**Memo: density requirement and candidate selection among crystals that contain potassium**

To find which of 11 crystals that contain potassium reaches a density of 2.5 g/cm³ (within 0.2 g/cm³), candidates were run one by one with SevenNet-l3i5 in SevenNet.

Known values of mean atomic mass for all candidates are given in the following table.

| candidate | mean atomic mass (u) |
|---|---|
| KNa2TlF6 (Fm-3m) | 40 |
| K2ReCl2F4 (P4/mmm) | 46 |
| KCaZrBiO6 (F-43m) | 48 |
| K5CuSe3 (P-62m) | 55 |
| K4BeP2 (R-3m) | 32 |
| KAgF3 (P4/mmm) | 41 |
| KNaTaNbO6 (Pmmm) | 43 |
| KO (P-62m) | 28 |
| KZn2Ga2 (P4/nmm) | 62 |
| KGdRu2O6 (P4/mmm) | 49 |
| KLaRu2O6 (P4/mmm) | 48 |

Guided by earlier results for crystals that contain potassium, where a higher mean atomic mass mostly came with a higher density, the search picks candidates accordingly. Run 1: KGdRu2O6, with 6.6 g/cm³. That is too high, so a crystal with a lower mean atomic mass is next: KO, with a mean atomic mass of 28 u. It gives 2.4 g/cm³. The crystal meets the requirement, so no further candidates are checked. Total: two runs.